Our goal is a crystal with an elastic constant C11 of 365 GPa, within 10 GPa, among 14 crystals of space group I-4m2. With PBE in GPAW 26.7.0, we calculate one candidate at a time until we find one. The following table shows the volume per atom for each candidate, as obtained in earlier calculations.

```
candidate,volume per atom (Å³)
MgHg2Te3,35.930
HfSi2SnO8,11.098
HfGeO4,12.738
Zn2CdSe2S,24.196
Zn2HgSe2S,24.524
AlIn2P3,24.329
In3Sb2P,32.583
Al2InSbAs2,27.557
Cd2HgTe3,36.158
MgZn2Se2S,23.412
AlIn2SbAs2,29.298
AlIn2Sb3,33.906
ScTaO4,13.450
Zn2HgTe2Se,29.539
```

Among crystals of space group I-4m2, earlier results show that the elastic constant C11 is mostly lower when the volume per atom is larger, which gives us a sensible order in which to test the candidates.

We start with In3Sb2P, whose elastic constant C11 comes out as 78 GPa.

The result lies below the target. Following the rule of thumb, we pick a crystal whose volume per atom is smaller, namely HfSi2SnO8 (11.098 Å³), and obtain 361 GPa.

HfSi2SnO8 meets the target of 365 GPa with 361 GPa, after two runs.